# Finding a target Young's modulus among crystals of space group Fm-3m

The task is to find, among 16 crystals of space group Fm-3m, one whose Young's modulus is 250 GPa within 10 GPa. The Young's modulus comes from r2SCAN calculations in VASP 6.6.1, run for one candidate at a time.

Earlier calculations already provide the mean nearest-neighbour distance of all candidates:

| candidate | mean nearest-neighbour distance (Å) |
|---|---|
| Ti6AlSnC2 | 2.275 |
| Ba2BiAsO6 | 2.127 |
| Rb2KAsF6 | 2.325 |
| BaNb2PbO6 | 2.209 |
| Fe3Ni | 2.468 |
| Cs2ReCl6 | 2.661 |
| NbAlPb2O6 | 2.104 |
| HfTiCl6 | 2.446 |
| SrCaTi2O6 | 2.104 |
| Ba2NbAlO6 | 2.146 |
| Ba2ZrTiO6 | 2.183 |
| K2SnCl6 | 2.684 |
| InW3 | 2.800 |
| SrNb2PbO6 | 2.192 |
| Ca6SiGeN2 | 2.598 |
| Sr2FeBiO6 | 2.169 |

For crystals of space group Fm-3m, earlier results link a larger mean nearest-neighbour distance to a lower Young's modulus in most cases. This is used to pick the next candidate. Starting with HfTiCl6, the calculated Young's modulus is 62 GPa. Since the value falls short, a candidate with a smaller mean nearest-neighbour distance comes next. That is NbAlPb2O6 (2.104 Å), which gives 253 GPa. With this result inside the tolerance, the search is complete after two runs.